Among 14 crystals that contain tungsten, we look for one with a band gap of 1.878 eV, to within 0.070 eV. Each candidate is calculated in turn, with LDA in Quantum ESPRESSO. The structures used here had already been relaxed with rVV10.

Here are the candidates with their known mean atomic mass:

| candidate | structure | mean atomic mass (u) |
|---|---|---|
| WTeSe | P-3m1 | 130 |
| ZnWO4 | I4_1/a | 52 |
| WTe2 | Pa-3 | 146 |
| WSnSe2S2 | P3m1 | 87 |
| ZnWO4 | C2/c | 52 |
| WMoSeS3 | P3m1 | 76 |
| WSe2 | R3m | 114 |
| WMoTe2S2 | P3m1 | 100 |
| WMoS4 | P-6m2 | 68 |
| WTe2 | CdI2 type | 146 |
| WO2 | P6_3/mmc | 72 |
| WMo3Te8 | P-6m2 | 124 |
| ReWSeS3 | P3m1 | 91 |
| WMo3Se8 | P-6m2 | 92 |

We can use a trend from earlier results. For crystals that contain tungsten, the band gap is mostly smaller where the mean atomic mass is higher.

1. We begin with WTeSe, which gives 0.579 eV.
2. Below the target, so we choose WSnSe2S2, whose mean atomic mass of 87 u is lower, and obtain 0.000 eV.
3. WSnSe2S2 does not follow the rule of thumb, as its result lies further from the target. So the mean atomic mass alone does not settle it, and we continue. Since the result is below the target, we pick ZnWO4 (I4_1/a), with a lower mean atomic mass of 52 u. Result: 1.856 eV.

That is within the tolerance, so the search is over.